The question was which biaxial strain in the (0001) plane brings the band gap of Mg3ZnSi2O8 (R-3m) to 3.454 eV, give or take 0.020 eV. I answered it with PBEsol runs in SIESTA. I didn't relax the structures with the method used here. They had been relaxed with PBE beforehand. Keep in mind that the settings are limited to 0, +0.8, +1.6 and +2.4 %.

At +2.4 %, the result was 2.965 eV.

Since the first setting sits at the edge of the range and fell short, only one direction is open. I ran +1.6 % next. The result is 3.132 eV.

A straight line through the two latest results hits the target near +0.06 %. The nearest setting is 0 %, and there the result was 3.448 eV.

This lies within the tolerance of the target. The search took three runs.